The biaxial strain in the (0001) plane at which the Fermi velocity of NbVCN (R3m) reaches 4.91 ×10⁵ m/s, within 0.02 ×10⁵ m/s, is determined from calculations with r2SCAN in VASP 6.6.1. Only the settings -2.4, -1.6, -0.8 and 0 % could be sampled in the runs.

Starting at 0 %, the calculation yields 4.67 ×10⁵ m/s. Since the value at the extreme setting used first was too low, the search was continued on the only remaining side, with -0.8 %. A value of 4.78 ×10⁵ m/s was obtained.

The last two runs define a straight line that meets the target near -1.75 %. The closest setting that can be used is -1.6 %, which gives 4.90 ×10⁵ m/s. This is within the tolerance of the target, 4.91 ×10⁵ m/s, and the search was ended after three runs.